This memo tracks a search: for In3AsP2 (Pmm2), what biaxial strain in the (001) plane brings the mean nearest-neighbour distance to 2.5892 Å within 0.0020 Å? Each run uses r2SCAN in VASP 6.6.1. We can run the calculations at -2, -1, 0, +1 and +2 % and at no other settings.

The first run, at 0 %, gives 2.5728 Å. So far the result is too low. We know that stretching a crystal usually moves its atoms apart, so that points to +1 % as the next setting. It gives 2.5807 Å.

A linear estimate from the last two points puts the target near +2.1 %, so we run the closest setting, +2 %, and get 2.5885 Å. Close enough to the target of 2.5892 Å, so we are done after three runs.